Finding a chosen minimum direct gap among crystals of three elements

Using VASP 6.6.1 with r2SCAN, candidates among 9 crystals of three elements are calculated one by one until one has a minimum direct gap of 2.33 eV, within 0.20 eV. Structures used here were first relaxed at the LDA level. For each candidate the table gives the mean atomic mass, which is known beforehand.

| candidate | structure | mean atomic mass (u) |
|---|---|---|
| Zr3TiO8 | Pmm2 | 37.5 |
| ZrHfO4 | P2_1/c | 55.6 |
| TaAlO4 | I-4m2 | 45.3 |
| Ge5Te4S | Cm | 90.6 |
| Si2N2O | Cmc2_1 | 20.0 |
| YSc5N6 | C2/m | 33.1 |
| PbGeO3 | Cm | 65.6 |
| Ga2AsP | P3m1 | 61.3 |
| SiGeO4 | C2 | 27.5 |

Choice of candidate uses a trend from earlier results: among crystals of three elements, those with a higher mean atomic mass mostly have a smaller minimum direct gap.

Run 1 is Si2N2O. Result: 5.69 eV.

To bring the value down, ZrHfO4 is chosen (mean atomic mass 55.6 u, higher). Result: 4.34 eV.

The result is above target. Next comes PbGeO3, whose mean atomic mass is higher at 65.6 u, and it gives 0.77 eV.

On a linear estimate, the required mean atomic mass is about 61.2 u. The nearest remaining crystal, Ga2AsP with 61.3 u, gives 1.13 eV.

Stopping here. Between 55.6 u and 61.3 u is where the mean atomic mass of the wanted crystal should be, judging by the results and the search rule, yet every remaining candidate falls outside that range. Ga2AsP came closest, with 1.13 eV. The target was 2.33 eV.